The task was to find, by calculation with r2SCAN-L in VASP, the share of Co replaced by Pd at which Co (hcp) has a net spin moment per atom of 1.266 μB within 0.040 μB. Before these calculations, the structures had been relaxed with PBEsol. Keep in mind that we can run it at 0, 37.5, 50 and 75 %, and at no other setting.

Starting at 75 %, the result was 0.772 μB. Next comes 50 %, with a result of 1.140 μB. The reason for this choice is that the first run, at an end of the available settings, gave a value that was too low, which leaves only one side open. Drawing a straight line through the last two results puts the target at roughly 41 %. The closest setting I could use was 37.5 %, and it gave 1.281 μB. That meets the target within the tolerance, so there was no need to go further. In all, the search used three runs.